### Searching crystals of space group Pmmm that contain silicon for a given Young's modulus

Among 11 crystals of space group Pmmm that contain silicon, I look for one with a Young's modulus of 190.97 GPa, allowing 6.00 GPa either way. Each candidate is calculated separately with MACE-MPA-0 in MACE.

The following table lists the volume per atom for every candidate, as known from earlier calculations.

| candidate | volume per atom (Å³) |
|---|---|
| NiIr3Si8 | 15.1 |
| NbVSi2 | 14.5 |
| Hf4Ti2SiGeO16 | 11.2 |
| TiSi2SnO8 | 9.9 |
| Zr2SiGe | 18.7 |
| ZrTaSi2 | 16.8 |
| ZrHfSiSnO8 | 11.7 |
| HfSiGeSnO8 | 10.9 |
| Zr2HfSiO8 | 11.9 |
| ZrNbSiGe | 17.5 |
| ZrTaSiGe | 17.5 |

Earlier results for crystals of space group Pmmm that contain silicon show that those with a larger volume per atom mostly have a lower Young's modulus. I use this to guide my choice.

First I calculate HfSiGeSnO8, which gives 268.48 GPa.

Since the value is too high, I choose a crystal with a larger volume per atom, namely NbVSi2 at 14.5 Å³. Its result is 187.49 GPa.

So this is the crystal the search was after, and I stop here.